Finding a crystal with a chosen band gap among crystals that contain zirconium

Which of 11 crystals that contain zirconium has a band gap of 3.1 eV, within 0.1 eV? I calculate the band gap candidate by candidate with PW91 in GPAW 26.7.0. The geometries had been relaxed with PBE before I ran these calculations.

The candidates and their known mean atomic masses:

| candidate | mean atomic mass (u) |
|---|---|
| ZrNi (Cmcm) | 75 |
| SrZrAu2Se4 (Imm2) | 111 |
| Zr2Ti2Si3Ge (Pm) | 54 |
| Ba2ZrPbO6 (P4/mmm) | 67 |
| ZrHfSe4 (Pc) | 98 |
| Zr2TiSiO8 (I-4m2) | 32 |
| SrSc2ZrO6 (R32) | 36 |
| KScZr2O6 (P4/mmm) | 36 |
| ZrSiO4 (I4_1/amd) | 31 |
| ZrWGe (P3m1) | 116 |
| ZrTiSi2 (Cmmm) | 49 |

Guide for the search: among crystals that contain zirconium, earlier results show that a higher mean atomic mass mostly comes with a smaller band gap.

1. I start with Zr2TiSiO8. Its band gap comes out as 3.5 eV.
2. The last value is too high. I continue with SrSc2ZrO6, whose mean atomic mass of 36 u is higher, and get 3.1 eV.

With this crystal the target is met, and I end the search after two runs.